Searching over the biaxial strain in the (100) plane for a target density in La2Pd3Pt3 (P-4m2)

Using VASP with LDA, we search for the biaxial strain in the (100) plane at which the density of La2Pd3Pt3 (P-4m2) equals 13.85 g/cm³ within 0.02 g/cm³. Calculations are possible at -2, -1, 0, +1 and +2 %, but not at any setting in between.

At -1 %, the first calculation gives 14.02 g/cm³. The current value is too high, and stretching a crystal usually lowers its density. This points towards +1 %, where the result is 13.81 g/cm³. The target lies between the results at -1 % and +1 %, so the next run is at 0 %, between the two. It gives 13.91 g/cm³. Although 13.85 g/cm³ falls between the results for 0 % and +1 %, neither is close enough, and there is no setting between them to try. We therefore report +1 %, at 13.81 g/cm³, as the closest. Interpolating linearly between the two suggests the target would be reached at about +0.6 %.